The question was which of 9 films that contain niobium would reach a work function of 3.2 eV, to within 0.1 eV. To answer it, the work function was calculated for one candidate after another with WC, using SIESTA 5.4.2.

The table below lists the mean nearest-neighbour distance of each candidate, taken from earlier calculations.

| candidate | crystal structure | film | mean nearest-neighbour distance (Å) |
|---|---|---|---|
| Nb3Si3SnAs2(100) | – | 10 Å, Sn at the surface | 2.59 |
| Nb3Si3GeAs2(100) | – | 10 Å, Ge at the surface | 2.58 |
| Nb5W2Mo3(100) | – | 8 Å, W at the surface | 2.67 |
| NbW(100) | Cmmm | 9.6 Å | 2.70 |
| NbSiAs(100) | – | 10 Å, As at the surface | 2.58 |
| Nb5Re2Mo3(100) | – | 8 Å, Re at the surface | 2.65 |
| Nb3GaSi3As2(100) | – | 10 Å, Ga at the surface | 2.58 |
| NbMo(100) | – | 8 Å, Mo at the surface | 2.67 |
| Ta2Nb5Mo3(100) | – | 8 Å, Ta at the surface | 2.69 |

Among films that contain niobium, a larger mean nearest-neighbour distance had mostly come with a smaller work function in earlier results, so this trend was followed when picking candidates.

I started with NbSiAs(100), which gave 4.4 eV. Since the result was above the target, I moved to a larger mean nearest-neighbour distance and took Ta2Nb5Mo3(100) (2.69 Å). This gave 3.2 eV. This was the crystal that was being looked for, so the search ended.